### Minimum direct gap search among crystals of four elements

Which of 10 crystals of four elements has a minimum direct gap of 2.40 eV within 0.10 eV? Candidates calculated in turn with LDA using GPAW. Formation energy for each candidate, from earlier calculations:

| candidate | formation energy (eV/atom) |
|---|---|
| SiGeSn2O8 (C2/m) | −2.2113 |
| Hf4CoIr3Sb4 (P-43m) | −0.8876 |
| Ge3TeSeS (P3m1) | −0.2191 |
| MgZn2CdO4 (P3m1) | −1.8503 |
| YTaGe2O6 (Fm-3m) | −2.1909 |
| ZrGeSn2O8 (Cmm2) | −2.4300 |
| ZrSiGe2O8 (Cmm2) | −2.6211 |
| Sr2ZrHfO6 (I4/m) | −3.7046 |
| AlBPN (P3m1) | −0.9125 |
| MgSi2GeO6 (R3) | −2.6155 |

For crystals of four elements, earlier results give a trend: where the formation energy is higher, the minimum direct gap is mostly smaller. The choice of candidates follows this.

Began with Ge3TeSeS, which gives 0.29 eV. This is too low, so the next candidate has a lower formation energy: YTaGe2O6, with −2.1909 eV/atom. It gives 1.38 eV. To bring the result up, ZrSiGe2O8 is calculated next, with a lower formation energy of −2.6211 eV/atom. It gives 2.41 eV. This crystal fits. No further candidates checked.